**TiS (NiAs type): locating a target uniaxial stress as a function of strain along [0001] under uniaxial stress**

For TiS (NiAs type), the strain along [0001] under uniaxial stress yielding a uniaxial stress of 3.2 GPa to within 0.4 GPa is sought. PBEsol calculations with VASP 6.6.1 are used for this purpose. The accessible settings were limited to -1.6, -0.8, +0.8 and +1.6 %, and no intermediate values were considered.

The first run, at −1.6 %, gives −4.0 GPa. The value obtained so far was too low. Since more stretching needs more tensile stress, the search was moved to −0.8 %, where −2.0 GPa was obtained.

From a straight line through the two most recent results, the target is expected at about +1.28 %. At +1.6 %, the nearest available setting, 4.1 GPa is obtained. Since the target lies between the results at −0.8 % and +1.6 %, a run at +0.8 % is performed next, yielding 2.0 GPa. No setting meets the tolerance. The neighbouring settings +0.8 % and +1.6 % give results either side of the target of 3.2 GPa, but neither lies close enough. The nearer is +1.6 %, with 4.1 GPa, and a straight line between the two results reaches 3.2 GPa at about +1.26 %.

The calculations described above are collected below, ordered as they were performed.

```
strain (%)  uniaxial stress (GPa)
−1.6                         −4.0
−0.8                         −2.0
1.6                           4.1
0.8                           2.0
```